## Data for SiSn (zinc blende): Debye temperature against share of Sn replaced by Ge

Sought: the share of Sn replaced by Ge that gives SiSn (zinc blende) a Debye temperature of 379.1 K, within 6.0 K. All runs were made with r2SCAN in VASP 6.6.1. No settings other than 0, 25, 50, 75 and 100 % were considered in the calculations.

The value obtained in the first run, at 50 %, is 393.4 K. The value is too high. Since one run does not show which way to go, a second run is made at 100 %. It gives 480.0 K. Since the last step was in the wrong direction, the next run is made at 25 %, on the opposite side. It yields 362.2 K. Between the neighbouring settings 25 % and 50 % the result passes through the target 379.1 K, but neither setting gives a value within the tolerance. A straight line through the two results meets the target at about 39 %. The closer setting is 50 %, with 393.4 K.